This example shows how to search for the share of Sc replaced by Al that brings the volume per atom of Sc5InN6 (C2/m) to 11.19 Å³, within 0.10 Å³. Each run is a PBE calculation in Quantum ESPRESSO. You cannot pick any setting you like, though. A run can be carried out at 0, 20, 60, 80 and 100 % only.

We begin at 80 %, which gives 9.84 Å³. Too low, then. One run alone does not show the direction, so we also run at 20 %, which gives 11.26 Å³. This is near enough to 11.19 Å³, so we stop after two runs.